We look for the thickness of a film with (111) faces that brings the work function of Au (fcc) to 4.838 eV within 0.004 eV, using PBE in GPAW 26.7.0. A relaxation with PBEsol provides the crystal structures used here. Runs are possible at 7.1, 9.4, 11.8 and 14.1 Å, and at no other setting.

The search begins at 7.1 Å, which gives 4.923 eV. The run at the extreme setting returns a value above the target. This leaves settings on one side only, and the next candidate there is 9.4 Å. It yields 4.893 eV.

Still short of the target, we step further to 14.1 Å, which returns 4.838 eV. We accept this result, since it falls within the tolerance around the target 4.838 eV. The search ends after three runs.